# Finding the pressure that gives ZrHf2O6 (P-3m1) a wanted lattice parameter a

At which pressure does the lattice parameter a of ZrHf2O6 (P-3m1) reach 3.5032 Å, within 0.0030 Å? This is answered with PET-OMAD-S calculations in UPET. Possible runs are restricted to the settings 0, 5, 10 and 15 GPa.

Starting at 0 GPa, the value comes out as 3.5619 Å. So far the result is too high. From physics we know that pressure usually shortens the lattice parameters. Following that, the next run is at 5 GPa, which gives 3.5405 Å. A linear estimate through the two latest runs points to about 13.7 GPa. Taking the nearest setting, 15 GPa, we obtain 3.5015 Å. That is close enough to the target 3.5032 Å, and the search ends after three runs.

All runs from this search are collected below in the order they were carried out.

```
pressure (GPa)   a (Å)
0               3.5619
5               3.5405
15              3.5015
```